For 12 crystals of space group R3m that contain arsenic, the minimum direct gap is computed one by one with r2SCAN+D3(BJ) using VASP, until a value of 0.8 eV within 0.1 eV is found. Structural relaxation was carried out in advance with r2SCAN. Each candidate is listed with its mean atomic mass, which is known beforehand.

```
candidate   mean atomic mass (u)
Ga5As4P                       68
NaAsIN                        60
Al5As4P                       47
AlGaSbAs                      73
Al5Sb3As2                     65
GaAl3As4                      56
NaAsBrN                       48
Ga3In2As4P                    77
NaAsNF                        33
Al2AsP                        40
In5As4P                       90
NaAsNCl                       37
```

For crystals of space group R3m that contain arsenic, a smaller minimum direct gap has mostly been found together with a higher mean atomic mass in earlier results, and candidates are chosen on this basis. The first candidate is NaAsNCl, and its minimum direct gap comes out as 2.0 eV. The value exceeds the target. Next, NaAsIN is chosen for its higher mean atomic mass (60 u), and 1.2 eV is obtained. By a straight line through the last two points, the target lies near a mean atomic mass of 72 u. AlGaSbAs, with 73 u, comes closest and gives 0.8 eV. The search is ended here, since this crystal is the one sought. It was found after three runs.